This search asks which of 11 crystals that contain barium reaches a Fermi velocity of 5.7 ×10⁵ m/s, with a tolerance of 0.1 ×10⁵ m/s. The calculations use LDA in GPAW 26.7.0 and treat the candidates one by one. It is important to know that the atomic positions and cell shapes came from an earlier relaxation with r2SCAN. The following table lists the candidates together with their mean atomic mass, which is already known.

```
candidate  structure  mean atomic mass (u)
BaPbNCl         Pmm2                 98.50
Ba3Cu           Cmmm                118.88
Ba3Ni           Cmmm                117.67
BaAlSi         P-6m2                 64.13
Ba3Co           Cmmm                117.73
BaHfAs2         R-3m                116.42
BaNiIr2          R3m                145.12
BaNiCu2          R3m                 80.78
BaZn2Ni          R3m                 81.70
BaSi2         P6/mmm                 64.50
BaMg2Pb       P4/mmm                 98.28
```

Earlier work on crystals that contain barium shows a trend that helps here, since a higher mean atomic mass tends to come with a lower Fermi velocity. Following this trend, we can pick the next candidate more sensibly. We begin with BaNiIr2, whose Fermi velocity comes out as 1.1 ×10⁵ m/s. That falls short of the target, so we move to a lower mean atomic mass and calculate BaSi2 (64.50 u). The result is 5.6 ×10⁵ m/s. So this is the crystal we were looking for, with a result close enough to 5.7 ×10⁵ m/s. The search took two runs.